The task is to find, among 15 crystals that contain sulfur, one with a shear modulus of 28.0 GPa (within 1.0 GPa). Candidates are calculated one by one using PET-OMAD-S+D3(BJ) in UPET.

Here is the volume per atom of each candidate, from earlier calculations.

```
candidate            volume per atom (Å³)
Bi4Sb4Te6Se3S3 (Pm)                  27.4
Cd4SeS3 (P3m1)                       24.8
Mg3ZnCd4S8 (Pm)                      22.5
WMoTe2SeS (Pmn2_1)                   20.3
WMo2Se4S2 (Cm)                       17.9
Bi4Te3S3 (C2/m)                      28.5
BiSb3Se2S4 (Cm)                      23.6
CdS (zinc blende)                    24.0
W2Mo2SeS7 (Pm)                       16.7
WMo3S8 (P-6m2)                       16.3
Mg3Cd5S8 (Pm)                        23.2
W2Mo2Te5SeS2 (Pm)                    20.9
Zn4CdS5 (R3m)                        19.7
ScBi2SbS6 (R3m)                      22.5
MgZn2CdS4 (Pm)                       20.7
```

We can use a trend seen before in crystals that contain sulfur: a larger volume per atom mostly comes with a lower shear modulus. It points to the next candidate.

1. First up is WMo3S8, with a shear modulus of 51.9 GPa.
2. That is too high, so next is a crystal with a larger volume per atom. This is Mg3ZnCd4S8, at 22.5 Å³, and it gives 16.7 GPa.
3. That is too low, so next is a crystal with a smaller volume per atom. This is Zn4CdS5, at 19.7 Å³, and it gives 28.6 GPa.

This is the crystal we were looking for, so the search stops here.